**Screening crystals that contain oxygen for a prescribed density**

Among 11 crystals that contain oxygen, we look for one with a density of 5.212 g/cm³ within 0.100 g/cm³. The density is calculated for one candidate at a time with PBEsol in GPAW 26.7.0. The candidates and their known mean atomic masses are listed below.

| candidate | mean atomic mass (u) |
|---|---|
| ZrTiMn2O6 (R3) | 34.50 |
| MgNbO3 (cubic perovskite) | 33.04 |
| IrO2 (rutile) | 74.74 |
| Y2Au2S3O (Pm) | 85.49 |
| ZnSiO3 (R32) | 28.29 |
| LaAuO2 (R-3m) | 91.97 |
| RbIO3 (R3m) | 52.07 |
| Ti2CoNiO6 (R3) | 30.94 |
| HfV3O8 (P-4m2) | 38.28 |
| BaNaRePbO6 (F-43m) | 64.97 |
| NbAlO4 (Cmc2_1) | 30.65 |

For crystals that contain oxygen, earlier results link the mean atomic mass to the density. Those with a higher mean atomic mass mostly have a higher density. The search makes use of this trend.

For Y2Au2S3O, the first candidate, the density is 6.864 g/cm³.

The value lies above the target. The next choice is IrO2, with a lower mean atomic mass of 74.74 u. It gives 11.843 g/cm³.

The result for IrO2 moved away from the target, against the rule of thumb. The mean atomic mass is therefore not all that counts. Since the value is too high, ZnSiO3 is taken next for its lower mean atomic mass of 28.29 u. The result is 5.256 g/cm³.

The crystal therefore meets the target. No further candidates were examined.